Using SIESTA with LDA, we determine the biaxial strain in the (001) plane at which the volume per atom of CdO (rock salt) comes to 12.76 Å³, allowing a tolerance of 0.02 Å³. Runs are limited to -0.8, 0, +0.8 and +1.6 %, and no intermediate settings are available.

The first run, at 0 %, gives 12.54 Å³.

Physically, stretching a crystal usually gives it more volume. As the value so far is too low, the next run was made with +1.6 %, which yields 12.76 Å³.

The result is within the tolerance of the target value, so no further runs are needed.